For HfVN2 (P4/mmm), we look for the strain along [100] under uniaxial stress that brings the density to 10.248 g/cm³, within 0.008 g/cm³. The runs are done with MACE-MPA-0 in MACE. Runs can only be done at -3.6, -2.4, -1.2 and 0 %. Nothing in between is available.

A first run at 0 % gives a value of 10.195 g/cm³. We know that stretching a crystal usually lowers its density. With the value so far too low, the next setting to try is -1.2 %. It gives 10.246 g/cm³. That is close enough to the target of 10.248 g/cm³, so the search stops here after two runs.